# Selection of a crystal with a chosen density from crystals of space group R-3m

This search runs through 9 crystals of space group R-3m to find a density of 17.000 g/cm³, allowing 0.100 g/cm³. Calculations with r2SCAN in the unnamed code are done for one crystal at a time. The candidates and their known mean atomic masses are listed here.

\begin{tabular}{lr}
\hline
candidate & mean atomic mass (u) \\
\hline
Ti3Co4Ag & 60.90 \\
KBiO2 & 70.02 \\
KSbO2 & 48.21 \\
Zr5Al2C3 & 54.61 \\
Zr3NbC2N2 & 52.33 \\
NbW4 & 165.65 \\
NiCuO2 & 38.56 \\
KAsO2 & 36.50 \\
TiVC2 & 30.71 \\
\hline
\end{tabular}

For crystals of space group R-3m, earlier results indicate that the density is mostly higher where the mean atomic mass is higher. This serves as a guide.

The calculation for TiVC2, the first candidate, yields 5.387 g/cm³.

The value lies below the target. Next comes NbW4, which has a higher mean atomic mass, namely 165.65 u, and gives 16.933 g/cm³.

This is the crystal sought. The search ends after two runs.